# Pressure as a control on the product of resistivity and mean free path of YCu (CsCl type)

For YCu (CsCl type), the question is which pressure yields a product of resistivity and mean free path of 11.02 ×10⁻¹⁶ Ω m² within 0.02 ×10⁻¹⁶ Ω m². Calculations with PBEsol, carried out in GPAW 26.7.0, provide the answer. Calculations are available only at the following settings: 0, 1, 2, 3 and 4 GPa.

A first calculation at 0 GPa gives a value of 11.11 ×10⁻¹⁶ Ω m².

With the extreme setting already giving too high a value, the search can only proceed in one direction. The next run therefore uses 2 GPa, and the value it gives is 10.92 ×10⁻¹⁶ Ω m².

A linear estimate from the last two results places the target near 0.9 GPa. We therefore run at 1 GPa, the closest available setting, and obtain 11.01 ×10⁻¹⁶ Ω m².

That result is close enough to the target, so no further runs are needed. In total the search took three runs.

The following table summarizes each of the runs described above, in order of execution.

| pressure (GPa) | resistivity × mean free path (×10⁻¹⁶ Ω m²) |
|---|---|
| 0 | 11.11 |
| 2 | 10.92 |
| 1 | 11.01 |